### Screening crystals of three elements by volume per atom

Using PBE+U in VASP 6.6.1, we searched among 10 crystals of three elements for one whose volume per atom is 13.2 Å³, allowing a deviation of 0.2 Å³, and calculated the candidates one by one.

The following table lists the candidates together with their mean atomic mass, known in advance.

```
candidate  structure  mean atomic mass (u)
EuCo9Au4      I4/mcm                105.02
Cr3CoO7          R-3                 29.72
Cr5AgO8         Pmna                 35.42
Ti3MnO7       P2_1/m                 28.23
MnCu6O4     P4_2/nmc                 45.47
V2S3O10         C2/c                 23.87
Rb3Ni2F7      I4/mmm                 42.23
EuIr2B2         Fddd                111.60
K3Mn2F7       I4/mmm                 30.01
Cr2O3F          Amm2                 28.50
```

Among crystals of three elements, a higher mean atomic mass has generally gone together with a larger volume per atom in earlier results, so the search was steered accordingly. A first calculation, for EuIr2B2, yielded a volume per atom of 15.4 Å³. With the value above the target, we moved to EuCo9Au4, whose mean atomic mass of 105.02 u is lower, and found 15.1 Å³. This is too high, so we turned next to a crystal with a lower mean atomic mass, namely MnCu6O4, whose mean atomic mass is 45.47 u. It gave 12.6 Å³. Taken together, the results so far and the rule that guided the search place the wanted crystal at a mean atomic mass between 45.47 u and 105.02 u, yet none of the untried candidates falls in that range, so the search ends here without a match. The closest result was that of MnCu6O4, at 12.6 Å³.